Calculations with HSE06@PBE in GPAW 26.7.0 are used to search 15 crystals that contain indium for a band gap of 2.4 eV, within 0.1 eV. One candidate is calculated at a time. The calculations were performed on structures that had been relaxed beforehand with PBEsol.

For all candidates, the mean atomic mass is available in advance, as given in the following table.

\begin{tabular}{lr}
\hline
candidate & mean atomic mass (u) \\
\hline
Al2InAs3 (I-4m2) & 65.59 \\
Ga5InN6 (R3) & 45.62 \\
Ga2InAsP2 (Imm2) & 65.19 \\
AlGa6InN8 (P-42m) & 42.01 \\
InF3 (R-3c) & 42.95 \\
MgAlInO4 (Imma) & 32.87 \\
Mg2Ga3InO8 (R-3m) & 35.76 \\
Ga3InAs2P2 (Cm) & 66.97 \\
YAl2Ga4InN8 (Pm) & 40.54 \\
AlIn2As2P (Imm2) & 72.91 \\
YInN2 (I4\_1/amd) & 57.94 \\
NaInSe2 (R-3m) & 73.94 \\
AlIn2As3 (Cm) & 80.23 \\
Y2InN3 (Immm) & 55.78 \\
GaInHgS4 (I-4) & 73.34 \\
\hline
\end{tabular}

Among crystals that contain indium, a higher mean atomic mass has in earlier results mostly gone with a smaller band gap. The choice of candidates is guided accordingly. A first calculation, for InF3, gives 6.4 eV. The result lies above the target, so AlIn2As3 is taken next because of its higher mean atomic mass of 80.23 u. It gives 1.0 eV. The linear estimate based on the last two results corresponds to a mean atomic mass of approximately 70.56 u. The next candidate is therefore AlIn2As2P, with 72.91 u, which gives 1.3 eV. A straight line through the last two results puts the target at a mean atomic mass of about 46.07 u. Of the remaining candidates, Ga5InN6 comes nearest (45.62 u), and it gives 2.6 eV. With the result too high, a candidate with a higher mean atomic mass is selected, namely Y2InN3 at 55.78 u. It yields 2.4 eV. This crystal matches the target of 2.4 eV within the tolerance. The search ends after five runs.